The thickness of a hydrogen-capped film with (100) faces at which the minimum direct gap of Ge (P4_32_12) attains 1.7 eV, within 0.1 eV, was located by means of r2SCAN calculations in VASP 6.6.1. Runs are available at 5.9, 8.9, 11.9 and 14.8 Å and at no other settings.

We began at 14.8 Å, which yielded 1.2 eV.

An extreme setting was used for the first run, and its value fell short of the target. The remaining candidates therefore all lay to one side of it. Moving to 8.9 Å gave 1.4 eV.

As the shift was in the right sense but too small, the search continued to 5.9 Å, where the value was 1.7 eV.

With this value inside the tolerance, the search was concluded.